Among 9 crystals of space group R3 that contain oxygen, a crystal with a minimum optical phonon frequency of 98.0 cm⁻¹, within 3.0 cm⁻¹, was sought. Candidates were calculated one after another with PET-OMat-S in UPET. For each candidate, the bulk modulus from earlier calculations is collected in the table below.

| candidate | bulk modulus (GPa) |
|---|---|
| ScAlBi2O6 | 111.80 |
| TiTaMn2O6 | 145.63 |
| ScGaBi2O6 | 101.48 |
| ScAl2RuO6 | 193.53 |
| BaHfAl2O6 | 141.08 |
| ScNi2RuO6 | 171.36 |
| Mn3SO6 | 131.48 |
| Li2IrOsO6 | 155.33 |
| ScBBi2O6 | 68.20 |

For crystals of space group R3 that contain oxygen, a higher bulk modulus had mostly coincided with a higher minimum optical phonon frequency in earlier results, so candidates were selected with this in mind.

1. For the first candidate, Li2IrOsO6, the calculation gave a minimum optical phonon frequency of 150.3 cm⁻¹.
2. Since the result was too high, the next candidate was chosen with a lower bulk modulus. This was ScAlBi2O6 (111.80 GPa), which gave 79.3 cm⁻¹.
3. The last two results, joined by a straight line, pointed to a bulk modulus of about 123.26 GPa. The nearest remaining candidate, Mn3SO6 with 131.48 GPa, gave 131.4 cm⁻¹.

No candidate was found to meet the requirement. From the computed values and the search rule, the bulk modulus of the wanted crystal was expected to lie between 111.80 GPa and 131.48 GPa. None of the candidates not yet calculated fell there. The best result remained 79.3 cm⁻¹, obtained for ScAlBi2O6, after three runs in total.